## The formation energy of crystals that contain hafnium and selection of a candidate with the target value

A crystal with a formation energy of -2.348 eV/atom, within 0.090 eV/atom, was searched for among 11 crystals that contain hafnium. To this end, the formation energy was computed with VASP, using PBEsol, for one candidate at a time. The mean nearest-neighbour distance of each candidate, as known from earlier calculations, is listed in the following table.

| candidate | mean nearest-neighbour distance (Å) |
|---|---|
| HfTi2WO8 (C222) | 1.962 |
| Hf2VCo (P4/mmm) | 2.725 |
| ZrHf4C5 (R-3m) | 2.306 |
| Hf5NbC4 (P-3m1) | 2.213 |
| ZrHf3O8 (Amm2) | 2.061 |
| HfSO (P2_13) | 2.224 |
| HfSi2PbO8 (I-4m2) | 1.726 |
| ZrHf2Ti2N5 (R3m) | 2.184 |
| Hf5N5O2 (C2/m) | 2.152 |
| HfTi2GeO8 (I-4m2) | 1.829 |
| HfTiGe2 (Amm2) | 2.637 |

Candidates were selected with the help of earlier results for crystals that contain hafnium, which show that a larger mean nearest-neighbour distance mostly coincides with a higher formation energy. The search was started with HfTi2WO8, giving -2.885 eV/atom. The value being below the target, the next candidate was Hf5N5O2, which has a larger mean nearest-neighbour distance (2.152 Å). It gave -2.298 eV/atom. Since this result lies within the tolerance, the search was concluded with this crystal.